For Ta2C (CdI2 type), the question is which biaxial strain in the (0001) plane brings the volume per atom to 13.81 Å³, within 0.04 Å³. Runs with MS2 in VASP settle it. For this question the available settings are -2, -1, 0, +1 and +2 %, and the answer must be drawn from among them.

A first calculation at +2 % yields 14.03 Å³.

It helps here to recall that stretching a crystal usually gives it more volume. The value obtained so far is too high, so the next run uses +1 %, on the side this indicates, and yields 13.83 Å³.

The target of 13.81 Å³ is thus met within the tolerance, and the search ends.